# Tuning the Fermi velocity of YCd3 (Fm-3m) by pressure

Question: at which pressure does the Fermi velocity of YCd3 (Fm-3m) reach 8.19 ×10⁵ m/s, within 0.01 ×10⁵ m/s? Answered by calculations with optB88-vdW in CP2K. Only the settings 0, 1, 2, 3 and 4 GPa are available for calculation.

At 0 GPa, the first run gives 8.00 ×10⁵ m/s. The starting setting was at one end of the range, and it fell short. Hence only settings on the opposite side are left, and 1 GPa is tried next, giving 8.07 ×10⁵ m/s.

By a straight line through the last two points, the target lies at about 2.7 GPa. Next run at 3 GPa, the nearest possible setting, gives 8.20 ×10⁵ m/s. That meets the target of 8.19 ×10⁵ m/s within the tolerance, so no further run is needed.

The runs, in order of execution:

| pressure (GPa) | mean Fermi velocity (×10⁵ m/s) |
|---|---|
| 0 | 8.00 |
| 1 | 8.07 |
| 3 | 8.20 |